Which of these 10 crystals that contain boron has a band gap of 3.91 eV, within 0.10 eV? The band gap is calculated for one candidate at a time with GLLB-SC in GPAW. The structures come from an earlier relaxation with rev-vdW-DF2.

The table below gives the mean atomic mass of each candidate, which is known beforehand.

```
candidate          mean atomic mass (u)
AlBN2 (Pmmn)                         16
B8AsN7 (Fmm2)                        16
InB2N3 (Fmm2)                        30
InB7N8 (Amm2)                        19
BAs (zinc blende)                    43
AlBN2 (P-3m1)                        16
B8SbN7 (Fmm2)                        19
B8PN7 (Fmm2)                         13
InB2N3 (Amm2)                        30
BAs (P3m1)                           43
```

Earlier results for crystals that contain boron show that those with a higher mean atomic mass mostly have a smaller band gap. We use this to choose the next candidate. For InB2N3 (Amm2), the first candidate, the calculation gives 0.94 eV. The value falls short, so we pick B8PN7, with a lower mean atomic mass of 13 u. Its result is 3.81 eV. This is the crystal we were looking for, so the search stops here.